We search 10 crystals that contain nitrogen for one with a band gap of 0.898 eV to within 0.100 eV, running G0W0@PBE calculations in VASP one candidate at a time. All calculations start from structures relaxed earlier with PBEsol.

Below, each candidate is listed with its mean atomic mass, which we already know.

```
candidate  structure  mean atomic mass (u)
Y2ScGaN4        P2/m                 43.56
Ga3AlN4         P3m1                 36.52
AlB2N3          P3m1                 15.10
AgNO2           Imm2                 38.47
Y2AlInN4        P3m1                 46.96
GaInN2        P6_3mc                 53.14
ZrNF          P4/nmm                 41.41
ZrRuN2          R-3m                 55.08
YSc2InN4        Pmm2                 43.71
GaAlN2           R3m                 31.18
```

In earlier results for crystals that contain nitrogen, mean atomic mass and band gap mostly move in opposite directions: a higher mean atomic mass tends to mean a smaller band gap.

Our first calculation is for GaAlN2, and it gives a band gap of 4.089 eV. With the result above the target, the next choice is ZrRuN2, which has a higher mean atomic mass of 55.08 u. Its result is 0.955 eV. That lies close enough to 0.898 eV, so this is the crystal the search was meant to find.